I look for the pressure that gives ScGaIn2N4 (Cm) a lattice parameter a of 12.39 Å, within 0.01 Å. Method: PBEsol, run in VASP. Runs are possible at 0, 2.5, 5 and 7.5 GPa only.

At 0 GPa the result is 12.52 Å. So far the result is too high. I know that pressure usually shortens the lattice parameters. That points to 2.5 GPa, and there I got 12.45 Å. Drawing a straight line through the last two results, I expect the target at about 4.6 GPa. At 5 GPa, the nearest setting, the result is 12.39 Å. That is within the tolerance, so I stop here.

All runs described above are listed below in the order I made them.

```
pressure (GPa)  a (Å)
0               12.52
2.5             12.45
5               12.39
```